The search is for a crystal among 12 crystals of space group P4/mmm whose formation energy is −2.29 eV/atom, within 0.10 eV/atom. Candidates are calculated one at a time with PBE in VASP 6.6.1.

Below, each candidate is listed with its mean atomic mass, which is already known.

```
candidate,mean atomic mass (u)
NaSnIBr2,85.68
LaAl2FeO6,34.47
La2MnAlO6,45.57
Mn5Co3Pt2,84.16
Ca2ScBiO6,43.01
Mn2ZnAg,70.78
NbAl5CuW,59.40
CoNiSn2,88.76
AuPt,196.03
SrCaRu2O6,42.58
CaIrSO2,59.27
Mg6Zn2GaN,36.03
```

Earlier results for crystals of space group P4/mmm show that those with a higher mean atomic mass mostly have a higher formation energy. This relation guides the choice among the candidates. The first candidate is CaIrSO2, whose formation energy comes out as −1.08 eV/atom. This is too high, so a crystal with a lower mean atomic mass comes next: LaAl2FeO6, with a mean atomic mass of 34.47 u. It gives −2.38 eV/atom. The result agrees with −2.29 eV/atom within the tolerance, which identifies this crystal as the one sought.